Target: a minimum direct gap of 1.77 eV for Si6GeC5 (P31m), within 0.01 eV. Setting: shear strain between [1-100] and [0001]. Method: r2SCAN in the unnamed code. Calculations are available only at 0, +1.5, +3 and +4.5 %.

We start at 0 %. This gives 1.86 eV. The search began at an end of the available settings. That result exceeds the target. The next candidate is +3 %, on the only side left. It yields 1.80 eV. A straight line through the last two points meets the target near +4.5 %. We take +4.5 %, the nearest setting, which gives 1.76 eV. The result lies within the tolerance. The search ends after three runs.